**Identifying a crystal with a specified effective hole mass among crystals that contain gallium**

We sought the crystal among 8 crystals that contain gallium whose effective hole mass is 0.06 mₑ, within 0.01 mₑ. The effective hole mass was calculated for one candidate at a time with LDA in GPAW. Structural relaxation was carried out earlier with a separate method, PBEsol. Previous calculations give the band gap of all candidates. They are summarised in the table that follows.

```
candidate      structure  band gap (eV)
Ga2In2AsP3          Amm2           0.48
Na3LiGa4S8           P-4           2.47
Al3Ga2InAs2P4         Cm           1.16
AlGa5N6               Cm           2.25
AlGa2As2P           Imm2           1.17
Ga2HgSe2            C2/m           0.91
Ga5InAs3P3            Cm           0.58
AlGa3InAs5            C2           0.31
```

The search is guided by a trend seen in earlier results for crystals that contain gallium. In these, a larger band gap is mostly accompanied by a larger effective hole mass.

The first calculation, for AlGa5N6, gave 0.42 mₑ. The last result exceeded the target. We therefore moved to a smaller band gap and calculated Ga5InAs3P3 (0.58 eV), obtaining 0.14 mₑ. The value was too high. The next candidate, AlGa3InAs5, has a smaller band gap of 0.31 eV, and it gave 0.06 mₑ. It is therefore the crystal that was looked for. The search required three runs.